The elastic constant C33 of crystals of four elements compared with a target value

Which of 9 crystals of four elements has an elastic constant C33 of 304 GPa, within 8 GPa? The elastic constant C33 is calculated for one candidate at a time, with PET-OMat-S in UPET 0.3.1. The mean nearest-neighbour distance of each candidate, known from earlier calculations, is listed in the following table.

| candidate | structure | mean nearest-neighbour distance (Å) |
|---|---|---|
| HfPbSbN | P3m1 | 2.487 |
| Zr3Al2W3C4 | P-3m1 | 2.300 |
| Li4CuAuSb2 | R3m | 2.758 |
| TiAlBi2O6 | R3 | 2.017 |
| Zn4Te2SeS | P3m1 | 2.493 |
| MgScBiSb | P4/nmm | 3.069 |
| AlGaInAs3 | P6_3mc | 2.518 |
| Ti2TaNbRu4 | P4/mmm | 2.706 |
| Zr2Co2SbP | R3m | 2.466 |

For crystals of four elements, earlier results indicate that the elastic constant C33 mostly falls as the mean nearest-neighbour distance rises. Candidates were therefore chosen on this basis.

MgScBiSb is calculated first. An elastic constant C33 of 81 GPa is obtained. The last value lies below the target. Moving to a smaller mean nearest-neighbour distance, Zr3Al2W3C4 (2.300 Å) is calculated, and 298 GPa is obtained. The target of 304 GPa is matched within the tolerance by this crystal, and the search was closed after two runs.